At which biaxial strain in the (001) plane does the band gap of Al4Bi2O9 (Pbam) reach 3.248 eV, to within 0.008 eV? Calculations with r2SCAN in VASP answer the question. These calculations start from structures that had already been relaxed with PBEsol. The available runs cover -1, 0, +1 and +2 % and nothing in between.

At +2 %, the first calculation yields 3.302 eV.

The search began at one boundary of the settings, where the value proved too high. Moving to the only side left, it tries 0 % and finds 3.199 eV.

The last two results, joined by a straight line, suggest about +1.0 %. At +1 %, the nearest setting on offer, the value is 3.253 eV.

The value meets the target of 3.248 eV within the tolerance. The search is complete after three runs.

Listed below, in order of execution, are the runs that the text has just walked through.

| strain (%) | band gap (eV) |
|---|---|
| 2 | 3.302 |
| 0 | 3.199 |
| 1 | 3.253 |